This search looks for the biaxial strain in the (010) plane that brings the mean nearest-neighbour distance of W2MoO9 (Cmmm) to 1.914 Å within 0.002 Å. All runs use vdW-DF-cx in SIESTA. Runs are possible at -1, 0, +1 and +2 % only, so the answer has to be one of these settings.

At 0 %, the first run yields 1.909 Å. So far the result is too low, and because stretching a crystal usually moves its atoms apart, the search moves to +2 %. There the calculation gives 1.924 Å.

Drawing a straight line through the last two results puts the target at about +0.7 %. Of the available settings, +1 % is nearest, and it gives 1.917 Å. The search ends without a match. Settings 0 % and +1 % are neighbours and their results bracket 1.914 Å, yet both fall outside the tolerance. Of the two, +1 % comes closest at 1.917 Å. Linear interpolation puts the target at about +0.6 %.